Here is the question. At which biaxial strain in the (001) plane does the minimum direct gap of Si2GeSnO8 (Cmm2) reach 4.837 eV, within 0.020 eV? We answer it with HSE06@PBE calculations in GPAW. All structures had already been relaxed with r2SCAN. The values here were calculated on those structures. There are runs at -3, -2, -1 and 0 %. Those are the only settings we can use.

Start with −1 %. The value comes out at 4.590 eV. The result is too low. We need a second point to see the trend. At −3 % we get 4.850 eV.

This meets the target 4.837 eV within the tolerance. No more runs are needed. For exactly 4.837 eV, interpolation between the runs points to about −2.90 %.